## Determination of the strain along the line at right angles to a shortest lattice vector under uniaxial stress that yields a target effective hole mass in Bi2Te2Se (single layer)

At which strain along the line at right angles to a shortest lattice vector under uniaxial stress does the effective hole mass of Bi2Te2Se (single layer) attain 0.527 mₑ, within a tolerance of 0.002 mₑ? This question is addressed by PBE calculations in GPAW. The available runs are restricted to settings of -2, 0, +1 and +2 %.

An initial calculation at 0 % yields 0.520 mₑ. This value is too low, and since a single run does not indicate the direction of change, a second run is made at -2 %. It gives 0.417 mₑ. The last step went in the wrong direction, so the next run is made on the other side, at +1 %. It gives 0.523 mₑ. The result approached the target without attaining it, and the next setting, +2 %, lies further on. It returns 0.527 mₑ. This falls within the tolerance, and the search is accordingly concluded.